For Mn2GaCoN (P4/mmm), the shear strain between [100] and [001] is varied until the maximum atomic spin moment is 1.51 μB within 0.01 μB. All runs use PBE in Quantum ESPRESSO. No settings other than 0, +2.25, +4.5 and +6.75 % are available for runs.

The first run, at 0 %, gives 1.34 μB.

Run one, at the limit of the range, gave too low a value, which leaves the settings on one side. Of these, +4.5 % is next and yields 1.42 μB.

Going further, to +6.75 %, gives 1.51 μB.

That is close enough to the target, so the search stops here.